The aim is a band gap of 1.615 eV for Zn3SeS2 (P3m1), within 0.010 eV, by changing the pressure. Each setting was calculated with PBE, using FLEUR. For the crystal structures, a relaxation with another method, PBEsol, was done first. Since the calculations can only be done at 0, 1.5, 3 and 6 GPa, the question really comes down to which of these settings gets closest.

Starting at 1.5 GPa, the value is 1.696 eV.

This is above the target. With only one point it is not clear in which direction to move, so I tried 0 GPa next, which gives 1.621 eV.

That is within the tolerance, so the search stops here.